**Screening sheets that contain niobium by minimum direct gap**

The task is to find which of 9 sheets that contain niobium comes to a minimum direct gap of 0.89 eV, allowing 0.03 eV. The candidates are calculated with PBEsol in GPAW 26.7.0, one at a time. From previous calculations, the mean nearest-neighbour distance is known for all of the candidates. These values are collected in the table.

| candidate | mean nearest-neighbour distance (Å) |
|---|---|
| NbHgSeS2 | 2.333 |
| NbSeSBr2 | 2.442 |
| LuNbBr2N2 | 2.283 |
| YNbBr2N2 | 2.301 |
| ScNbBr2N2 | 2.247 |
| NbSeSI2 | 2.533 |
| NbReSe4 | 2.514 |
| NbSeSCl2 | 2.377 |
| TaNbSe2S2I4 | 2.536 |

Earlier results for sheets that contain niobium show that those with a larger mean nearest-neighbour distance mostly also have a larger minimum direct gap. This was used to guide the choice of candidates.

The search starts with ScNbBr2N2, which gives 0.77 eV. The value is too low. The next choice is therefore YNbBr2N2, which has a larger mean nearest-neighbour distance of 2.301 Å, and its result is 0.89 eV. This result is close enough to the target of 0.89 eV, so the search ends with this crystal after two runs.